The task is to pick, from 8 crystals that contain gallium, one with a minimum direct gap of 1.629 eV, allowing 0.040 eV either way. The minimum direct gap of each candidate is calculated with PBE in Quantum ESPRESSO, one at a time. Before these calculations, the structures had been relaxed with another method, PBEsol. The mean atomic mass is already known for every candidate and is listed in the table below.

```
candidate     structure  mean atomic mass (u)
YGa2InN4            R3m                    50
Sr2GaSbO6         Fm-3m                    46
AlGa3P4           P-43m                    45
AlGaIn2O6            Cm                    42
Al2GaInO6         P-3m1                    33
AlGaIn2Te6           P1                   109
Sc2Al2GaInN6         C2                    34
AlGa5P6            P3m1                    47
```

A useful guide here comes from earlier results for crystals that contain gallium. In these, a higher mean atomic mass is mostly found together with a smaller minimum direct gap, and we chose candidates accordingly.

We begin the search with Sc2Al2GaInN6 and obtain a minimum direct gap of 2.111 eV. We need to bring the value down, so the next crystal should have a higher mean atomic mass. We pick YGa2InN4 (50 u) and get 1.413 eV. If the result changes linearly with the mean atomic mass through the last two points, the target lies at about 45 u. We therefore take AlGa3P4, whose mean atomic mass of 45 u is the closest left, and get 1.652 eV. This crystal is therefore the one we set out to find, with 1.629 eV as the target, and no further candidates needed checking.